The aim is to find the biaxial strain in the (001) plane that brings the density of Sc2GaInN4 (Pmm2) to 6.122 g/cm³, within a tolerance of 0.006 g/cm³. The calculations are carried out with PET-OMAD-S in UPET 0.3.1. Only the settings -0.5, 0, +0.5 and +1 % were available for the calculations.

The first run, at +1 %, gave 6.081 g/cm³. Given that stretching a crystal usually lowers its density, a value that is too low indicates on which side the next setting should lie. Accordingly, +0.5 % was chosen and gave 6.124 g/cm³. The target is thus met within the tolerance, and the search concludes. Interpolating between the runs, exactly 6.122 g/cm³ would be reached at about +0.523 %.